Finding the thickness of a film with (110) faces that gives ZnS (zinc blende) a chosen mean nearest-neighbour distance

Calculations with PET-OMat-S+D3(BJ), run in UPET 0.3.1, can tell us at which thickness of a film with (110) faces the mean nearest-neighbour distance of ZnS (zinc blende) comes to 2.2843 Å, within a tolerance of 0.0010 Å. The calculations can only be carried out at a fixed set of settings, namely 5.7, 9.5, 13.3 and 17.1 Å.

The first run, at 17.1 Å, gives 2.3055 Å. The first run already used a setting at one end of the available range, and its result came out too high. That leaves only settings on one side to try, so the next run uses 13.3 Å. It gives 2.3005 Å. That was a move in the right direction, though it fell short. Going further, to 9.5 Å, gives 2.2937 Å. The result has moved toward the target but has not reached it, so we continue to 5.7 Å and get 2.2844 Å. With this, the target of 2.2843 Å is met within the tolerance, and no further runs are needed.